## Search among crystals of space group R3m that contain selenium for a specified value of the density

Calculations with PET-OMat-S in UPET are used to find, among 10 crystals of space group R3m that contain selenium, a crystal whose density equals 6.494 g/cm³ to within 0.100 g/cm³. Only one candidate is calculated at a time.

Known values of the mean atomic mass are collected for every candidate in the table below.

| candidate | mean atomic mass (u) |
|---|---|
| ZrSeS | 67.42 |
| BaZnTeSe | 102.32 |
| InAuTeSe | 129.59 |
| Zr2FeRuSe2 | 82.88 |
| CuBiSe2 | 107.62 |
| MnCdSeS | 69.59 |
| SnPb4TeSe4 | 139.10 |
| Zn4CdSe5 | 76.88 |
| Sn2Pb3Te4Se | 144.84 |
| MgZn4Se5 | 68.07 |

Candidates were chosen with reference to earlier results for crystals of space group R3m that contain selenium, which show that a higher mean atomic mass mostly goes with a higher density.

The search is started with ZrSeS, which gives 4.427 g/cm³. This result is too low, so a crystal with a higher mean atomic mass is taken next: InAuTeSe, with a mean atomic mass of 129.59 u. It gives 6.705 g/cm³. As the value exceeds the target, a candidate with a lower mean atomic mass is chosen, namely CuBiSe2 (107.62 u), which yields 6.494 g/cm³. This crystal is thus the one sought, and no further candidates were calculated. In total, three runs were made.